Picking a crystal by its mean nearest-neighbour distance among crystals of three elements

The task: find, among 10 crystals of three elements, a crystal whose mean nearest-neighbour distance is 2.290 Å within 0.030 Å. We run TPSS in VASP, one candidate at a time. This table gives the known mean atomic mass for every candidate.

```
candidate	structure	mean atomic mass (u)
NbPbO3	cubic perovskite	70
ZrHfN2	P-6m2	74
Ge3SnPb2	I-4m2	125
GaAlN2	P-4m2	31
Hg3Te2Se	Imm2	156
SrCN2	R-3m	32
AlGa3O6	R3	33
Ge2TeS	P4/mmm	76
ZrInCu2	Heusler	83
Al2InN3	P3m1	35
```

The choice follows a trend seen for crystals of three elements. Earlier results show that a higher mean atomic mass mostly comes with a larger mean nearest-neighbour distance.

The first candidate is SrCN2, and its mean nearest-neighbour distance comes out as 1.589 Å. The result falls short, so we pick ZrInCu2, whose mean atomic mass is higher at 83 u. We get 2.762 Å. Drawing a line through the last two points, the target sits near a mean atomic mass of 62 u. NbPbO3 comes closest with 70 u and gives 2.203 Å. The linear estimate from the last two results is a mean atomic mass of about 72 u. Of those left, ZrHfN2 is nearest at 74 u: 2.275 Å. The search stops with this crystal, since it is the one we were looking for.